### Tuning the lattice parameter b of NaLi2F3 (Immm) by pressure

This protocol describes a search for the pressure at which the lattice parameter b of NaLi2F3 (Immm) equals 4.32 Å within 0.01 Å. All runs use PBEsol in VASP. Keep in mind that calculations are possible at 0, 1.5, 3, 4.5 and 6 GPa and at no other settings.

At 6 GPa, the first calculation gives 4.23 Å. Known from physics: pressure usually shortens the lattice parameters. With the current value too low, the search moves to 4.5 GPa and obtains 4.25 Å. The last two runs, joined by a straight line, point to roughly −0.8 GPa. At 0 GPa, the nearest setting available, the result is 4.35 Å. A straight line through the last two runs reaches the target at about 1.3 GPa. The nearest available setting is 1.5 GPa, which gives 4.31 Å. That is close enough to the target, and no further run is needed.

Below, the runs described in this section are listed in the order in which they were done.

```json
[
  {"pressure (GPa)": 6, "b (Å)": 4.23},
  {"pressure (GPa)": 4.5, "b (Å)": 4.25},
  {"pressure (GPa)": 0, "b (Å)": 4.35},
  {"pressure (GPa)": 1.5, "b (Å)": 4.31}
]
```